This search looked among 10 crystals that contain rhenium for one with a density of 5.8 g/cm³, within 0.5 g/cm³, calculating one candidate after another with PBE in VASP.

The candidates, with their mean atomic mass as already known:

```
candidate         mean atomic mass (u)
ReW (CsCl type)                  185.0
Mg3Re (P6_3/mmc)                  64.8
Na2ReP2 (I4/mmm)                  58.8
ReF2 (fluorite)                   74.7
Cu2Re (P4/nmm)                   104.4
Au2ReO4 (F-43m)                   92.0
LiReS2 (R-3m)                     64.3
Os2Re (P6/mmm)                   188.9
LiRe3 (Fm-3m)                    141.4
Re2B (Pnnm)                      127.7
```

Earlier results for crystals that contain rhenium showed that those with a higher mean atomic mass mostly had a higher density. This guided the choice of candidates. The search began with ReF2, which gave 10.1 g/cm³. Since the value exceeded the target, LiReS2, with its lower mean atomic mass of 64.3 u, was taken next, giving 6.6 g/cm³. Being too high, the result pointed to a lower mean atomic mass. Na2ReP2 (58.8 u) was calculated next and gave 6.2 g/cm³. That result was within the tolerance, and the search among the crystals ended with this one.